For 11 crystals of 5 elements, the aim was to find one with a volume per atom of 16.3 Å³, within 0.2 Å³. The volume per atom was obtained one candidate at a time, with MACE-MPA-0 in MACE.

Known values of the mean atomic mass for all candidates are listed below.

| candidate | mean atomic mass (u) |
|---|---|
| HfSi2GeSn2N8 (Pm) | 46.9 |
| CaEuHfTiO6 (F-43m) | 51.4 |
| HfTiSiSnO8 (Pmmm) | 41.8 |
| Ba3GeSnB6O16 (P1) | 34.2 |
| MgCdSi2As2P2 (C2) | 50.6 |
| KScTaAlO6 (P4mm) | 38.8 |
| ZrHfPdPtSi2 (Pmc2_1) | 104.6 |
| BaSrZrTiO6 (Pmmm) | 46.0 |
| ZrSi2SnSO7 (Cm) | 34.2 |
| LaLuTaNbO8 (P2) | 59.6 |
| BaZrHfSnO6 (I-4) | 62.2 |

Among crystals of 5 elements, earlier results indicate that the volume per atom is mostly larger where the mean atomic mass is higher. This served as a guide in the search.

1. The search was started with HfTiSiSnO8, which gave 11.1 Å³.
2. To bring the result up, BaZrHfSnO6 was taken next, as its mean atomic mass of 62.2 u is higher. It gave 14.6 Å³.
3. Too low, so the search moved to a higher mean atomic mass, choosing ZrHfPdPtSi2 at 104.6 u. It gave 16.4 Å³.

This crystal is therefore the one that was looked for, and the search was ended there.